Using PET-OMat-S in UPET 0.3.1, we calculate the mean nearest-neighbour distance of 9 crystals that contain zinc, one at a time, until we find one at 2.5348 Å within 0.0090 Å.

We already know the mean atomic mass of all candidates, as the following table shows.

| candidate | structure | mean atomic mass (u) |
|---|---|---|
| Zn3SiGe2C3S3 | P31c | 42 |
| MgZn2Hg2Te5 | I-4m2 | 119 |
| ZnNiCuPt | Pmm2 | 96 |
| ZnCd2HgSe4 | Cm | 101 |
| ZnCoNiSn | P4mm | 75 |
| Mg2ZnCdSe4 | Pm | 68 |
| Mg3ZnCd2Te6 | Cm | 94 |
| ZnSnAs2 | P3m1 | 83 |
| ZnCdSe2 | P-4m2 | 84 |

Earlier results for crystals that contain zinc show that those with a higher mean atomic mass mostly have a larger mean nearest-neighbour distance as well. We use this to guide the choice among the candidates. Our first calculation is for ZnCoNiSn, with a result of 2.5991 Å. Too high. The next candidate should have a lower mean atomic mass, so we pick Mg2ZnCdSe4, with 68 u, and get 2.5517 Å. The result is above the target. We therefore move to a lower mean atomic mass and try Zn3SiGe2C3S3 (42 u), which gives 2.0740 Å. Here the search stops. If we follow the rule that guided it and take the results so far into account, the wanted crystal should have a mean atomic mass no lower than 42 u and no higher than 68 u. No untried candidate lies in that interval. Our closest result was for Mg2ZnCdSe4, which gave 2.5517 Å.